The minimum optical phonon frequency of crystals of space group Immm that contain carbon: a search for a target value

We seek, among 8 crystals of space group Immm that contain carbon, a crystal with a minimum optical phonon frequency of 126.13 cm⁻¹. A deviation of 5.00 cm⁻¹ is accepted. Each candidate is calculated separately with PBEsol, using the unnamed plane-wave code.

Each candidate's bulk modulus is available from earlier calculations. These values appear in the table that follows.

\begin{tabular}{lr}
\hline
candidate & bulk modulus (GPa) \\
\hline
HfTi2C3 & 256.7 \\
Ti2VC3 & 287.8 \\
Ti3CN2 & 290.1 \\
Zr3CN2 & 258.0 \\
Hf2Ta3C5 & 305.9 \\
Hf3CN2 & 271.6 \\
V3CN2 & 332.0 \\
Ta2VC3 & 330.3 \\
\hline
\end{tabular}

For crystals of space group Immm that contain carbon, earlier results indicate that the bulk modulus and the minimum optical phonon frequency tend to move in opposite directions. This informs which candidate to try. A first calculation, for Ti3CN2, gives a minimum optical phonon frequency of 252.40 cm⁻¹. The value is too high. A higher bulk modulus is called for, so V3CN2 comes next (332.0 GPa). The result is 113.55 cm⁻¹. The last two results define a straight line. It reaches the target at a bulk modulus of about 328.2 GPa. Among those left, Ta2VC3 is closest, at 330.3 GPa, and gives 144.53 cm⁻¹. The search ends here without a match. The results so far, together with the rule that guided the search, place the wanted crystal at a bulk modulus between 330.3 GPa and 332.0 GPa. None of the untried candidates lies in that range. The closest result was that of V3CN2, at 113.55 cm⁻¹.